I look for a Debye temperature of 260.57 K, within 8.00 K, among 11 crystals of space group P4/mmm. The calculations are done with SevenNet-l3i5 in SevenNet 0.13.0, one crystal at a time. Here is the volume per atom of each candidate, as found in earlier calculations.

| candidate | volume per atom (Å³) |
|---|---|
| Sc2V2CuIr | 16.4 |
| Ba2TiPbO6 | 14.8 |
| NbSF2 | 20.4 |
| Sr2HfNbO6 | 14.0 |
| LiLaRu2O6 | 12.3 |
| RbLaSn2S6 | 25.5 |
| SrNb2PbO6 | 13.8 |
| TiTaAl5Co | 15.2 |
| NbCo2Ru | 13.2 |
| Ca3MnO4 | 13.5 |
| Pb2TeS | 31.5 |

Earlier results for crystals of space group P4/mmm show that those with a larger volume per atom mostly have a lower Debye temperature. I use this to guide my choice.

1. For Sr2HfNbO6, the first candidate, I find 464.47 K.
2. That is too high, so I turn to a crystal with a larger volume per atom: NbSF2, at 20.4 Å³. It gives 418.55 K.
3. The result is too high. The next candidate should have a larger volume per atom, so I take RbLaSn2S6, with 25.5 Å³, and obtain 261.74 K.

That meets the target 260.57 K within the tolerance, so the search ends with this crystal.